Using PBEsol in VASP 6.6.1, we will search for the biaxial strain in the (100) plane at which the volume per atom of TiFeO3 (Pnma) comes to 9.722 Å³, allowing a deviation of 0.020 Å³. Before you choose, check which settings are available. The calculations exist only for -1, 0, +1 and +2 %.

To begin, a run at 0 % yields 9.811 Å³. So far the value is too high. Since stretching a crystal usually gives it more volume, the next setting should lie on the side this points to, so we try -1 %. It gives 9.709 Å³. This result is close enough to the target of 9.722 Å³, and the search stops here after two runs. For a finer answer, interpolation between the runs puts exactly 9.722 Å³ at roughly -0.87 %.